For ZrHfGe2O8 (I-4), the question is which biaxial strain in the (001) plane gives an in-plane stress of -4.093 GPa within 0.700 GPa. Each run is a PBEsol calculation in Quantum ESPRESSO 7.5. The entries for this crystal cover -1.5, -0.75, +0.75 and +1.5 % and no other settings.

The search begins at -1.5 % with a result of -7.462 GPa.

So far the value is too low. It is known that more stretching needs more tensile stress. Accordingly +0.75 % is tried next and yields 3.489 GPa.

By linear estimate from the last two runs, the target lies near -0.81 %. The run at -0.75 %, the closest setting available, gives -3.678 GPa.

This is within the tolerance of the target, and the search ends after three runs.

Below is a list of all runs, in the order in which they were made.

```
strain (%)	in-plane stress (GPa)
-1.5	-7.462
0.75	3.489
-0.75	-3.678
```